Goal: find the strain along [1-100] under uniaxial stress at which the uniaxial stress of MoS2 (R3m) reaches 4.2 GPa, within 0.5 GPa. Calculated with LDA in CP2K 2026.2. The available settings are -2, -1, +1 and +2 %. Nothing in between can be run.

Started at -2 %. Result: -4.8 GPa.

Value too low at this point. More stretching needs more tensile stress, so we try +1 % next. The run gives 2.2 GPa.

From a straight line through the last two results: about +1.9 %. Nearest setting, +2 %, gives 4.4 GPa.

This is within the tolerance of the target. The search ends.